## Setting the share of O replaced by S so that MgAl2O4 (Cmcm) has the required lattice parameter c

Which share of O replaced by S gives MgAl2O4 (Cmcm) a lattice parameter c of 9.35 Å, within 0.01 Å? Runs with r2SCAN+rVV10 in the unnamed plane-wave code settle this. Calculations can only be run at the following settings: 0, 2.5, 4.17 and 6.25 %.

Run 1 at 2.5 %: 9.38 Å. The result is too high. To find the direction a second run is needed: at 4.17 % it gives 9.39 Å. Reversing direction, at 0 % the result is 9.35 Å. The result agrees with the target of 9.35 Å within the tolerance, so no further runs are needed.